Searching crystals that contain indium for a target band gap

The search is for a crystal among 9 crystals that contain indium whose band gap is 0.7 eV, within 0.1 eV. Candidates are calculated one at a time with HSE06 in VASP. Relaxation of the crystal structures had been done with PBEsol before the present calculations. The search can draw on the mean atomic mass of each candidate, already known and given in the table below.

```
candidate            mean atomic mass (u)
Na3InCo2O6 (C2/m)                      33
In4Te3S (Pm)                          109
Cs2InAgBrCl5 (I4mm)                    75
Lu2GaInO6 (P-3m1)                      63
AlInCu2O4 (P2/m)                       42
In4SbAsP2 (I-42m)                      90
GaIn4Sb5 (I-4)                        114
GaInNiTe4 (I-4)                       108
InCdSbS (R3m)                          95
```

For crystals that contain indium, previous results indicate that the band gap is mostly smaller where the mean atomic mass is higher. The search uses this to select candidates.

For GaInNiTe4, the first candidate, the calculated band gap is 0.0 eV.

This is too low, so a crystal with a lower mean atomic mass comes next: In4SbAsP2, with a mean atomic mass of 90 u. It gives 0.7 eV.

The value matches 0.7 eV within the tolerance, so this is the crystal sought.